### Tuning the band gap of Ba2Na2H3F3 (P-4m2) by pressure

It is to be determined at which pressure the band gap of Ba2Na2H3F3 (P-4m2) reaches 5.31 eV, within 0.02 eV. This is answered by calculations with mBJ in VASP 6.6.1. The crystal structures used here had been relaxed beforehand with PBEsol. The available settings are limited to 0, 3, 6 and 12 GPa, and no runs are possible at other values.

The search is started at 0 GPa, where 5.10 eV is found.

With the first run made at a limit of the range and its value too low, settings on only one side are left for consideration. 6 GPa is selected next. The result is 5.31 eV. With this result inside the tolerance, the search is complete after two runs.